Runs with PBE in VASP 6.6.1 determine at which strain along [010] under uniaxial stress the density of HfTiN (Pmn2_1) equals 9.472 g/cm³, within 0.004 g/cm³. Our setup supports runs at 0, +1.2, +2.4 and +3.6 % only.

The first run, at 0 %, gives 9.518 g/cm³.

The current result is too high, and stretching a crystal usually lowers its density. The next run therefore uses +2.4 % and yields 9.469 g/cm³.

This lies within the tolerance of the target, so the search ends here.